Using VASP with PBEsol, we search for the share of La replaced by Y giving La3NbO7 (Cmcm) a mean nearest-neighbour distance of 2.088 Å, within 0.002 Å. The available settings are 0, 33.3, 66.7, 83.3 and 100 %, and runs are limited to these.

The first run, at 100 %, gives 2.077 Å. Because the first run already sat at one end of the range and came out too low, the search can only move to one side. With 83.3 %, the result is 2.083 Å. Drawing a straight line through the last two points puts the target near 69 %. We run the closest available setting, 66.7 %, and get 2.089 Å. This lies within the tolerance of the target, so the search ends after three runs.